## Screening of crystals that contain cobalt for a target mean nearest-neighbour distance

This section describes a search among 11 crystals that contain cobalt for a mean nearest-neighbour distance of 1.99 Å (tolerance 0.01 Å). Candidates were calculated sequentially with PBEsol in Quantum ESPRESSO. The candidates and their known mean atomic mass are as follows.

| candidate | mean atomic mass (u) |
|---|---|
| Fe3Co2Pt (P4/mmm) | 80.08 |
| CoSb (NiAs type) | 90.35 |
| Al2CoCu (Heusler) | 44.11 |
| Al5Co2 (P6_3/mmc) | 36.11 |
| NbCoSi (half-Heusler) | 59.97 |
| NaLiCo2O4 (R-3m) | 26.47 |
| Fe2Co3Pd (P3m1) | 65.82 |
| Nb2CoCuSn2 (P3m1) | 90.95 |
| La4FeCo3Si4 (I-42m) | 75.05 |
| LaCo2Si2 (I4/mmm) | 62.59 |
| Fe3Co2Ni7 (P-4m2) | 58.02 |

Among crystals that contain cobalt, a higher mean atomic mass has in earlier results mostly gone with a larger mean nearest-neighbour distance. The selection of candidates was guided accordingly. For CoSb, taken first, the result is 2.55 Å. As the result exceeds the target, we turned to NaLiCo2O4, whose mean atomic mass is lower (26.47 u). The calculated value is 1.99 Å. Its value matches the target of 1.99 Å within the tolerance, so this is the crystal being looked for.